### Which of the crystals that contain silicon has the wanted effective hole mass

Among 15 crystals that contain silicon, I looked for one with an effective hole mass of 2.1 mₑ, give or take 0.2 mₑ. Each candidate was calculated separately with r2SCAN in the unnamed code. The atomic positions and cells were relaxed with PBEsol first, and the calculations here were run on those structures. These are the minimum direct gap values from earlier calculations, one per candidate:

| candidate | structure | minimum direct gap (eV) |
|---|---|---|
| SiGe | R3m | 1.01 |
| Si2SnC3 | Imm2 | 1.49 |
| Si3N4 | P31c | 5.37 |
| Si5SnC6 | Cm | 1.55 |
| Si4GeSn | P-1 | 1.10 |
| SiSn3O8 | C2 | 2.70 |
| ZrSiSn2O8 | P3m1 | 3.60 |
| SnSiO4 | P2 | 2.84 |
| Mg4Si2GeSnN8 | P1 | 3.41 |
| SiSn2CO8 | P3m1 | 1.89 |
| Zr4SiO10 | R-3m | 3.00 |
| ZrSiGe2O6 | Pmm2 | 2.67 |
| Hf3Si3N8 | P-6 | 2.81 |
| Si2GeSnO8 | Imm2 | 3.41 |
| SiC3O8 | C2 | 7.64 |

The earlier results for crystals that contain silicon point to a trend: a larger minimum direct gap mostly goes along with a larger effective hole mass. That's what guides the choice here.

1. ZrSiGe2O6 comes first, at 0.6 mₑ.
2. That's below the target. Next is ZrSiSn2O8, whose minimum direct gap is larger at 3.60 eV, and it gives 3.4 mₑ.
3. The linear estimate from the last two results is a minimum direct gap of about 3.17 eV. Zr4SiO10 comes closest among those left, with 3.00 eV, and gives 8.3 mₑ.
4. Zr4SiO10 went in the opposite direction to what the minimum direct gap suggested, so the minimum direct gap is only a rough guide. Since the result is above the target, I picked a crystal with a smaller minimum direct gap, SiSn3O8 with 2.70 eV, and got 2.2 mₑ.

This one meets the target of 2.1 mₑ, so the search ends here after four runs.